Screening crystals of space group R3m by minimum optical phonon frequency

Among 11 crystals of space group R3m, the aim is one with a minimum optical phonon frequency of 220.3 cm⁻¹, within 5.0 cm⁻¹. Candidates are calculated one after another with PET-OMAD-S in UPET.

Each candidate's mean atomic mass is known beforehand and listed here.

```
candidate    mean atomic mass (u)
NaBS2                       24.48
Ga7Sb6As                    92.40
Al2O3                       20.39
TaVSiC                      68.00
Si3Sn2C5                    38.17
Al5As2P2N                   36.07
Ge5Sn2Pb3                  122.22
CdGeAsP                     72.73
Zr3Ta2Nb2N7                 65.67
Ti3VWC5                     43.84
Hg2TeS                     140.21
```

In earlier results for crystals of space group R3m, the minimum optical phonon frequency was mostly lower where the mean atomic mass was higher. I took this as the guide for the search.

First candidate: CdGeAsP, giving 45.1 cm⁻¹. Since the value is too low, the next choice is Al2O3, whose mean atomic mass is lower at 20.39 u. The result is 223.0 cm⁻¹. So this crystal is the one that was wanted, and no further candidates need to be checked.